Calculations with PBEsol in VASP are used to find the strain along [100] under uniaxial stress at which the volume per atom of Ba2YCu3O7 (Pmmm) is 13.12 Å³, within 0.01 Å³. Runs can be performed at -1, 0, +1 and +2 % and at no other settings.

The first run, at 0 %, gives 13.08 Å³. The current value is too low. It is known that stretching a crystal usually gives it more volume. The search therefore moves to +2 %, which yields 13.16 Å³. Linear estimation from the last two results places the target near +1.0 %. The closest setting available is +1 %, where the value is 13.11 Å³. The target, 13.12 Å³, is thus reached within the tolerance after three runs.